I searched 10 crystals that contain indium for an elastic constant C12 of 36.2 GPa within 1.0 GPa. The elastic constant C12 of each candidate was computed individually with r2SCAN+D3(BJ) in GPAW.

Earlier calculations give the volume per atom for every candidate, as shown below.

| candidate | structure | volume per atom (Å³) |
|---|---|---|
| AlGaInSb3 | P3m1 | 30.5 |
| Li3In | Fm-3m | 17.7 |
| AlGaInP3 | P3m1 | 21.9 |
| InP | zinc blende | 25.4 |
| AlGaInAs3 | P3m1 | 24.3 |
| LaInTe3 | P3m1 | 38.1 |
| In4Se3S | P3m1 | 28.5 |
| LiInTe2 | I-42d | 32.5 |
| GaIn3Te4 | P3m1 | 34.3 |
| GaIn3Se4 | P3m1 | 28.2 |

In earlier results for crystals that contain indium, those with a larger volume per atom mostly had a lower elastic constant C12. I relied on this when choosing the next candidate.

A first calculation for InP gave 56.2 GPa. With the result too high, a larger volume per atom was called for, and GaIn3Te4 (34.3 Å³) came next, giving 18.3 GPa. From the last two results, a linear estimate pointed to a volume per atom of about 30.1 Å³. Among the remaining candidates, AlGaInSb3 was closest, with 30.5 Å³, and its result was 36.4 GPa. That places the crystal within the tolerance, and the search among the candidates ended there.